## Finding the share of Ca replaced by Pb that gives CaF2 (fluorite) the wanted linear thermal expansion coefficient at 300 K

The question here is what share of Ca replaced by Pb brings the linear thermal expansion coefficient at 300 K of CaF2 (fluorite) to 17.83 ×10⁻⁶/K, to within 0.40 ×10⁻⁶/K. Calculations with r2SCAN in VASP 6.6.1 answer it. The settings we could run are 0, 25, 50, 75 and 100 %. Nothing in between was computed.

The first calculation, at 100 %, gives 24.82 ×10⁻⁶/K. The value from the first run is too high, and that run used the end setting of the range. So the only settings worth trying are on the opposite side. With 75 % the result is 21.47 ×10⁻⁶/K. A straight line through the last two runs reaches the target at about 48 %. The nearest available setting is 50 %, which gives 19.41 ×10⁻⁶/K. The last two runs, joined by a straight line, hit the target at roughly 31 %. 25 % is the nearest setting I can use, and it gives 17.57 ×10⁻⁶/K. Good enough. The search ends here, after four runs in total.

Here are all the runs described above, in the order they were made.

| share replaced (%) | linear thermal expansion at 300 K (×10⁻⁶/K) |
|---|---|
| 100 | 24.82 |
| 75 | 21.47 |
| 50 | 19.41 |
| 25 | 17.57 |